So for KLaSn2O6 (P4/mmm), we're looking for the pressure where the change in volume per atom comes out at −1.631 %, within 0.200 %. The runs are MACE-MPA-0, done in MACE. Runs are possible at 2.5, 5, 7.5 and 10 GPa. That's the full list.

First run: 5 GPa. Result: −3.052 %.
That's too low. One run doesn't tell us which way to go. So we try 7.5 GPa next. It gives −4.364 %.
Draw a straight line through the last two runs. It hits the target at about 2.3 GPa. The nearest setting we can use is 2.5 GPa. There we get −1.610 %.
That is close enough to −1.631 %. The search is done after three runs.

To sum up, here are all the runs in the order we made them.

```
pressure (GPa)  change in volume (%)
5                             −3.052
7.5                           −4.364
2.5                           −1.610
```